Matching a wanted electron affinity within a set of films with (11-20) faces

The task is to find a crystal with an electron affinity of 1.87 eV, within 0.06 eV. There are 15 films with (11-20) faces to choose from. We calculate them one by one with PBE+D3(BJ) in SIESTA 5.4.2. Before these calculations, all structures had been relaxed with PBEsol.

The band gap of every candidate is known from earlier calculations. Here they are.

```
candidate            crystal structure                    film  band gap (eV)
Na3I2Br(11-20)                   P-6m2                   6.5 Å           3.77
In2AsP(11-20)                      R3m                   4.2 Å           1.74
MgZnO2(11-20)                      R3m                   8.1 Å           2.08
Al4Ga2Sb3As3(11-20)                  –  9 Å, As at the surface           0.85
Ga2AsP(11-20)                     P3m1                   7.8 Å           1.62
Al4Ga2Bi3Sb3(11-20)                  –  9 Å, Bi at the surface           0.54
Cs2SnF6(11-20)                   P-3m1                  12.6 Å           5.09
Mg3ZnSe4(11-20)                   R-3m                   3.8 Å           3.04
Al2GaSb3(11-20)                      –  9 Å, Sb at the surface           0.70
Cd2AsBr(11-20)                    P3m1                   4.4 Å           2.09
GaN(11-20)                        R-3m                   9.4 Å           0.59
HgCdTe2(11-20)                    P3m1                   4.6 Å           2.31
Be2CdHgS4(11-20)                  P3m1                   5.6 Å           2.25
CdHg4Te4Se(11-20)                  R3m                   9.1 Å           1.07
GaInN2(11-20)                     P3m1                  10.1 Å           0.85
```

We choose the next candidate with a rule from earlier results. For films with (11-20) faces, the electron affinity is mostly smaller when the band gap is larger.

Our first choice is MgZnO2(11-20). The calculated electron affinity is 3.13 eV.

Too high. We need a larger band gap, so we take Na3I2Br(11-20) (3.77 eV). It gives 1.83 eV.

With this crystal the search is complete.